The aim is a Debye temperature of 494 K, within 10 K, among 11 crystals of three elements. Each candidate gets its own PBEsol calculation in the unnamed plane-wave code.

Candidates and their known mean atomic mass:

| candidate | mean atomic mass (u) |
|---|---|
| ZrHfN2 (R3m) | 74.43 |
| SrMgO4 (P2_1/c) | 29.32 |
| Zn2TeSe (P3m1) | 84.33 |
| BaTiO3 (R3m) | 46.64 |
| In4Se5S (P1) | 88.62 |
| WPN (P3m1) | 76.27 |
| ScInN2 (Imma) | 46.95 |
| MgScCu2 (Heusler) | 49.09 |
| SrZn2O3 (Immm) | 44.40 |
| Cd6SeS5 (Cm) | 76.14 |
| HfZn3Ga3 (R-3m) | 83.40 |

Within crystals of three elements, earlier results mostly pair a higher mean atomic mass with a lower Debye temperature. The selection follows this.

First candidate: BaTiO3, with a Debye temperature of 446 K. Since this falls short, a candidate with a lower mean atomic mass is chosen: SrZn2O3 (44.40 u), which returns 445 K. Against expectation, SrZn2O3 lands further from the target. Clearly mean atomic mass is not the only factor, and the search continues. With the value too low, SrMgO4 comes next for its lower mean atomic mass of 29.32 u, and it gives 501 K. This is the crystal we were looking for, so the search stops here.